Among 11 crystals that contain germanium, we seek a minimum direct gap of 1.312 eV, allowing a deviation of 0.060 eV. Calculations with r2SCAN in VASP 6.6.1 proceed one candidate at a time. The crystal structures used here come from an earlier relaxation with rev-vdW-DF2. The following table lists the mean atomic mass of each candidate, which is known beforehand.

```
candidate	structure	mean atomic mass (u)
GeBi3SbSe7	P3m1	114.51
Mg2CdGeO4	P4mm	37.21
GeBiSbTe4	Pm	130.54
Ge2SeS	P2_1/m	64.07
ScGeSb3Te7	P3m1	114.67
YGeSb3Te7	P3m1	118.33
Sc2Ge2S5	P-3m1	43.94
MgGe2SnO4	I4mm	44.03
GePbO2	Cm	77.96
GeSnS3	P2_1/c	57.50
GeSn3O4	P2_1	61.59
```

The choice of the next candidate follows a trend seen in earlier results for crystals that contain germanium: a higher mean atomic mass mostly comes with a smaller minimum direct gap.

We take MgGe2SnO4 first and obtain a minimum direct gap of 1.690 eV. This result is too high, so we turn to a crystal with a higher mean atomic mass: Ge2SeS, whose mean atomic mass is 64.07 u. It gives 1.281 eV. The result meets the target of 1.312 eV, so this crystal is the one sought.